The question here is at which biaxial strain in the (001) plane the minimum direct gap of NbN (I4_1md) comes to 0.742 eV, to within 0.020 eV. Calculations with r2SCAN in VASP are used to find it. We are restricted here to a fixed set of settings, namely -2.4, -1.2, 0, +1.2 and +2.4 %.

Our starting point is 0 %. There the result is 0.842 eV.

That lies above the target. To see which direction helps, we add a run at +1.2 %, and obtain 0.746 eV. This value is close enough to the target, so the search is finished.